This entry searches 14 crystals of space group Cmc2_1 for a formation energy of -1.41 eV/atom within 0.10 eV/atom, calculating one candidate at a time by r2SCAN in VASP. From earlier calculations, the candidates have the mean nearest-neighbour distances shown here.

\begin{tabular}{lr}
\hline
candidate & mean nearest-neighbour distance (Å) \\
\hline
LiSi2N3 & 1.7674 \\
Zn2CdSe3 & 2.4870 \\
ZrW2N3 & 2.1890 \\
Zn2CdO3 & 2.0101 \\
K2S3 & 2.5141 \\
Y3AlO6 & 1.9858 \\
Zn2CdTe3 & 2.6779 \\
Zn3Se2S & 2.3748 \\
CdHg2S3 & 2.5541 \\
BaSrCuP2 & 2.6378 \\
TaAlO4 & 1.8354 \\
Ga3As2P & 2.3898 \\
RbKS3 & 2.5440 \\
Zn2CdS3 & 2.3697 \\
\hline
\end{tabular}

For crystals of space group Cmc2_1, earlier results show that a higher formation energy mostly comes with a larger mean nearest-neighbour distance. This guides my choice among the candidates. Zn2CdTe3 comes first and gives -0.56 eV/atom. The value exceeds the target. Next comes Ga3As2P, with a smaller mean nearest-neighbour distance of 2.3898 Å, and it gives -0.47 eV/atom. With Ga3As2P the value moved the wrong way, which shows that mean nearest-neighbour distance is not the only factor. I carry on. To bring the value down I take ZrW2N3, whose mean nearest-neighbour distance of 2.1890 Å is smaller. It yields -0.72 eV/atom. Since the result lies above the target, I choose a candidate with a smaller mean nearest-neighbour distance. It is Zn2CdO3 (2.0101 Å), and the result is -1.50 eV/atom. This crystal meets the target of -1.41 eV/atom, so the search ends here.